### Adjusting pressure to reach a target density for Sr3Hf2SnO9 (P4/mmm)

This section determines the pressure for which the density of Sr3Hf2SnO9 (P4/mmm) is 7.138 g/cm³ within 0.020 g/cm³. All runs use PBE in VASP 6.6.1. Runs are available at 0, 2.5, 5 and 7.5 GPa and at no intermediate or further settings.

The first run, at 0 GPa, gives 6.936 g/cm³. The result so far is too low. Since pressure raises the density, the next run used 5 GPa, which gave 7.147 g/cm³. This meets the target within the tolerance. The search stops here, with two runs made in total.